Among 11 films with (10-10) faces, which one comes to a surface energy of 0.49 J/m², within 0.08 J/m²? To find out, PBEsol calculations are run in GPAW, one crystal at a time.

For each candidate, the mean nearest-neighbour distance is already available from earlier work. The table lists them.

```
candidate              crystal structure    film  mean nearest-neighbour distance (Å)
InP(10-10)                      wurtzite  14.4 Å                                 2.51
PtTe2(10-10)                   CdI2 type   7.0 Å                                 2.63
Ta2NbP3(10-10)                     P-62m  19.7 Å                                 2.50
ZnBe3Cd2Te3Se3(10-10)               P31m  18.3 Å                                 2.35
Ti3Be2Ga(10-10)                    P-3m1  14.6 Å                                 2.46
CuAuSn2(10-10)                     P-3m1   7.3 Å                                 2.63
Al3Cu(10-10)                       P-3m1   7.2 Å                                 2.55
CrTe(10-10)                    NiAs type   7.0 Å                                 2.74
KAgBr2(10-10)                      P-3m1   7.3 Å                                 2.88
KTlCl2(10-10)                      P-3m1  15.0 Å                                 3.03
ZrSiC2(10-10)                     P6_3mc   5.7 Å                                 1.90
```

The choice is guided by a trend seen earlier for films with (10-10) faces. Those with a larger mean nearest-neighbour distance mostly show a lower surface energy.

First calculated: Al3Cu(10-10), giving 0.77 J/m².

That is above the target, so the next candidate has a larger mean nearest-neighbour distance: PtTe2(10-10), at 2.63 Å. It gives 0.54 J/m².

So this crystal meets the target 0.49 J/m², and no further candidates need to be checked.